Suppose a Young's modulus of 154.96 GPa is required, within 8.00 GPa. Which of 13 crystals of three elements provides it? We calculate candidates one at a time, using SevenNet 0.13.0 with SevenNet-0.

Before starting, we collect the mean nearest-neighbour distance of each candidate from earlier calculations in a table.

```
candidate     structure  mean nearest-neighbour distance (Å)
KInIr      half-Heusler                                2.955
Sc3C2I            P-3m1                                2.428
ScHfGa4            Pmmm                                2.646
FeNi2Pt            Pmm2                                2.518
ZrWC2             P-6m2                                2.254
Cd6TeSe5           P3m1                                2.703
Al7Sb2P5            R3m                                2.403
W3Mo2C5              Cm                                2.198
VCr5Si2           P-4m2                                2.325
LuScTe2            R-3m                                2.957
Ca2SO            P4/mmm                                2.671
ZnPdO2             Pmna                                2.041
NiCu2Pt            C2/m                                2.561
```

Since earlier results for crystals of three elements show that a larger mean nearest-neighbour distance mostly comes with a lower Young's modulus, the mean nearest-neighbour distance serves as a guide.

To start, we take Ca2SO, which gives 110.79 GPa. To bring the value up, the next candidate has a smaller mean nearest-neighbour distance: NiCu2Pt (2.561 Å). It returns 143.91 GPa. A straight line through the last two results puts the target at a mean nearest-neighbour distance of about 2.524 Å. Of the remaining candidates, FeNi2Pt (2.518 Å) comes nearest and gives 135.01 GPa. For FeNi2Pt, the outcome runs against the tendency, so mean nearest-neighbour distance does not account for everything. The search goes on. As the value falls short of the target, the next candidate should have a smaller mean nearest-neighbour distance. This is Sc3C2I, at 2.428 Å, which gives 144.26 GPa. Next, a linear estimate gives a mean nearest-neighbour distance of about 2.324 Å, and VCr5Si2, with 2.325 Å, is the closest candidate left. It gives 153.63 GPa. Since this crystal meets the target, the search is complete after five runs.